Finding the biaxial strain in the (001) plane that gives WSiO5 (Pm) a set minimum direct gap

Task: find the biaxial strain in the (001) plane at which the minimum direct gap of WSiO5 (Pm) reaches 4.26 eV within 0.01 eV, using HSE06@PBE calculations in GPAW 26.7.0. The geometries come from an earlier relaxation with PBEsol. Only the settings 0, +0.5, +1 and +1.5 % are available for runs.

A first run at 0 % yields 4.32 eV. With the extreme setting the value is too high, which leaves settings on one side only. +1 % comes next and gives 4.22 eV.

Drawing a straight line through the last two results gives roughly +0.60 %. The closest setting, +0.5 %, yields 4.27 eV. This is within the tolerance of the target, so the search ends.